The pressure at which MoS2 (3R-MoS2 type) reaches a given shortest interatomic distance

To find the pressure at which MoS2 (3R-MoS2 type) has a shortest interatomic distance of 2.332 Å (within 0.004 Å), calculations were run with r2SCAN+rVV10 using the unnamed code. Within this data set, results can only be looked up at -1, 0, 0.3, 0.7, 1.5, 3, 5, 7.5, 10 and 30 GPa.

The first setting tried is −1 GPa, and the result is 2.407 Å. Because pressure usually brings the atoms closer together, a value that is too high tells us which side to search next. The next setting is 0.3 GPa, with a result of 2.402 Å. A linear estimate from the last two runs gives about 18.50 GPa. The next run is therefore at 10 GPa, the nearest available setting, and the result is 2.373 Å. Following a straight line through the two most recent runs, the target would be met at roughly 23.71 GPa. At 30 GPa, the nearest setting, the result is 2.330 Å. This meets the target of 2.332 Å within the tolerance. The search took four runs in total.